Search for a chosen elastic constant C12 among crystals of space group Fm-3m

Which of 11 crystals of space group Fm-3m has an elastic constant C12 of 108.71 GPa, within 6.00 GPa? The elastic constant C12 is calculated for one candidate at a time, with HSE06 in the unnamed plane-wave code. The following table shows the formation energy for each candidate, taken from earlier calculations.

| candidate | formation energy (eV/atom) |
|---|---|
| TiPd7 | −0.41 |
| BaMnF6 | −3.12 |
| CaMnF6 | −3.10 |
| Mg2Sc6C | −0.27 |
| Ba2AlRuO6 | −2.33 |
| CaSiF6 | −3.67 |
| Sr2ZrPdO6 | −2.43 |
| Cu7Ge | −0.01 |
| Mg2Sc6N | −0.48 |
| Ba2TaGaO6 | −2.83 |
| TiRh7 | −0.40 |

Earlier results for crystals of space group Fm-3m suggest a rule. A higher formation energy mostly comes with a higher elastic constant C12. Candidates were chosen with this in mind.

The search starts with Mg2Sc6N. The result is 43.56 GPa. The value is too low. The search moves to a higher formation energy. Cu7Ge, with −0.01 eV/atom, gives 109.47 GPa. This crystal is therefore the one sought.